### A target volume per atom among crystals of two elements

The search covers 9 crystals of two elements and seeks a volume per atom of 9.0 Å³, within 0.5 Å³. The volume per atom of each candidate is calculated separately with RPBE in VASP 6.6.1. Each candidate's mean atomic mass is known in advance and appears in the following table.

\begin{tabular}{lrr}
\hline
candidate & structure & mean atomic mass (u) \\
\hline
AlN & zinc blende & 20.49 \\
Ga3Se & Cu3Au type & 72.03 \\
CO2 & I-42d & 14.67 \\
Al2O3 & R-3c & 20.39 \\
CuCl & wurtzite & 49.50 \\
CdS & zinc blende & 72.23 \\
PdSb & NiAs type & 114.09 \\
Al2Au & antifluorite & 83.64 \\
CaF2 & fluorite & 26.02 \\
\hline
\end{tabular}

Earlier results for crystals of two elements show that those with a higher mean atomic mass mostly have a larger volume per atom. This guides the choice of candidates.

The first candidate is CO2, with a volume per atom of 8.1 Å³. The result lies below the target. The search therefore moves to Al2O3, whose mean atomic mass is higher at 20.39 u, and obtains 8.9 Å³. This is the crystal that was looked for, and the search ends.